Among 14 crystals that contain molybdenum, the workflow searches for one with a maximum zone-centre phonon frequency without LO shift of 450.6 cm⁻¹ within 20.0 cm⁻¹. The maximum zone-centre phonon frequency without LO shift is obtained from PBEsol calculations in the unnamed plane-wave code, one candidate at a time. The table below lists the volume per atom of each candidate, taken from earlier calculations.

\begin{tabular}{lrr}
\hline
candidate & structure & volume per atom (Å³) \\
\hline
HfMo & CsCl type & 17.662 \\
MoSiC2 & P6\_3mc & 11.482 \\
Nb5Mo3 & P4/mmm & 16.585 \\
TiMoSi & Fmmm & 14.545 \\
Zr2Mo3N5 & P-6m2 & 10.692 \\
TiMoCN & P4mm & 9.786 \\
Cu2RuMo & P4/mmm & 12.919 \\
WMoSiC & Pmm2 & 12.689 \\
Ta3Mo2 & R-3m & 16.586 \\
Nb2MoCN2 & P-6m2 & 10.571 \\
MoSn2 & P6\_222 & 19.124 \\
TaNbMo2 & Heusler & 16.307 \\
LiTa2Mo & Heusler & 15.892 \\
IrMo & Pmma & 14.517 \\
\hline
\end{tabular}

For crystals that contain molybdenum, earlier results indicate that the maximum zone-centre phonon frequency without LO shift is mostly lower where the volume per atom is larger. The search uses this to decide which candidate to try.

1. For the first candidate, TiMoSi, the calculation gives 471.5 cm⁻¹.
2. Since the value is too high, a candidate with a larger volume per atom is chosen next. This is LiTa2Mo, whose volume per atom is 15.892 Å³, and its result is 459.6 cm⁻¹.

With this result inside the tolerance, the crystal is identified, and the workflow stops after two runs.